Runs with PBEsol in ABINIT were carried out on Ga2O3 (R-3c) to find the strain along [1-100] under uniaxial stress that gives a minimum direct gap of 2.967 eV, within 0.002 eV. The runs are limited to -1.5, -0.75, 0, +0.75 and +1.5 %, and no other settings can be calculated.

A first run was made at 0 %, giving 2.951 eV. This value is too low, and from a single run the direction of the correction cannot be told, so a second run was made at +1.5 %. It gave 2.853 eV. The next run was made on the other side, at −0.75 %, because the last step had gone the wrong way. It gave 2.962 eV.

Since the last step moved in the right direction but fell short, a run further on, at −1.5 %, was made and gave 2.968 eV. As the target is reached within the tolerance, the search is stopped. Four runs were made in all. The setting that would give exactly 2.967 eV is estimated at about −1.375 % by interpolation between the runs.